Goal: a volume per atom of 14.8 Å³ for Ru3Mo (P6_3/mmc), within 0.1 Å³, by adjusting the biaxial strain in the (0001) plane. Calculations: PBE, the unnamed code. Runs are possible at -1.5, 0, +1.5 and +3 % and at no other settings.

At 0 % the result is 14.2 Å³. The result so far is too low. Since stretching a crystal usually gives it more volume, I moved to +1.5 %, which gives 14.5 Å³. A straight line through the last two runs reaches the target at about +3.0 %. The nearest setting available is +3 %, which gives 14.8 Å³. That is within the tolerance, so the search ends here.